## Finding the biaxial strain in the (001) plane that gives KLiTe (P4/nmm) a target density

At what biaxial strain in the (001) plane does the density of KLiTe (P4/nmm) reach 3.22 g/cm³, within 0.01 g/cm³? We answer this with rev-vdW-DF2 calculations in CP2K. Only -1.5, 0, +1.5 and +3 % can be used as settings for the runs.

The run at −1.5 % comes out at 3.33 g/cm³. The value so far is too high. Since stretching a crystal usually lowers its density, the next run uses 0 %, which gives 3.27 g/cm³. A straight line through the last two runs reaches the target at about +1.2 %. The nearest available setting is +1.5 %, which gives 3.22 g/cm³. This is close enough to 3.22 g/cm³, and the search ends after three runs.